We seek the number of layers at which Ge2CO2 (I-4m2) has a band gap of 2.90 eV, to within 0.01 eV. The answer comes from HSE06@PBE calculations run in GPAW 26.7.0. The crystal structures were relaxed beforehand with PBE+D3(BJ). The accessible settings are limited to 1, 2, 3 and 5 layers.

At 5 layers, the first calculation gives 2.80 eV.
The opening run, at an outermost setting, returned a value below the target. All remaining candidates lie on one side of it. The search continues with 3 layers, which gives 2.85 eV.
The right direction is now known, but more is needed. The next run at 2 layers gives 2.90 eV.
This lies within the tolerance of the target, and the search ends.